Tuning the band gap of LaYScAlO6 (R3) through the biaxial strain in the (0001) plane

For LaYScAlO6 (R3), we look for the biaxial strain in the (0001) plane that brings the band gap to 5.30 eV, allowing a deviation of 0.03 eV, and we do so by running r2SCAN calculations in VASP. Before these calculations were made, the crystal structures had been relaxed with a different method, PBEsol. We should keep in mind that runs are possible only at -0.8, 0, +0.8 and +1.6 %.

Starting at 0 %, we obtain 5.16 eV. This is too low, and a single run does not tell us which way to move, so we make a second run at +0.8 %. It gives 4.99 eV. A linear estimate from the last two runs places the target near -0.66 %. The nearest setting we can use is -0.8 %, and there the calculation gives 5.32 eV. Since this is within the tolerance of the target, the search ends at this point.